# Identification of a crystal with a specified transverse speed of sound among crystals that contain magnesium

The search concerns which of 12 crystals that contain magnesium has a transverse speed of sound of 1.753 km/s to within 0.100 km/s. Candidates are evaluated one by one using PET-OMAD-S in UPET. The candidates are listed below together with their known mean atomic masses.

\begin{tabular}{lr}
\hline
candidate & mean atomic mass (u) \\
\hline
Mg3Te2Se (P3m1) & 67.8 \\
Mg2PI (R-3m) & 51.6 \\
Mg5TeSeS3 (Cm) & 42.4 \\
Mg5Cd (P-62m) & 39.0 \\
MgTi3B8 (P6/mmm) & 21.2 \\
MgGeSbAs (I2\_12\_12\_1) & 73.4 \\
MgCd7Si4 (P-43m) & 77.0 \\
CaMg10Cd (P6/mmm) & 33.0 \\
MgO (zinc blende) & 20.2 \\
CaMg7Ge4 (P-43m) & 41.7 \\
Mg2SiSnAs4 (I-4) & 61.9 \\
CaMg2PN (P4/mmm) & 26.7 \\
\hline
\end{tabular}

Among crystals that contain magnesium, a lower transverse speed of sound has mostly been found together with a higher mean atomic mass in earlier work. The selection is guided accordingly.

1. Mg2PI is calculated first and gives 2.609 km/s.
2. Since this result is too high, a crystal with a higher mean atomic mass is selected next: Mg3Te2Se, with 67.8 u, which gives 1.743 km/s.

With this value, the target of 1.753 km/s is reached, and this crystal was taken as the answer after two runs.